The aim is to find the pressure that gives Cu2PBr (P-6m2) a mean nearest-neighbour distance of 2.2790 Å, within 0.0020 Å. This is worked out with a series of calculations using PBE+D3(BJ) in GPAW. Only 0, 2, 4 and 6 GPa are available as settings for the runs.

The search opens at 0 GPa, with a result of 2.3075 Å.

The value so far is too high. Since pressure usually brings the atoms closer together, the next setting to try is 4 GPa, which gives 2.2793 Å.

This is close enough to the target of 2.2790 Å, and the search stops.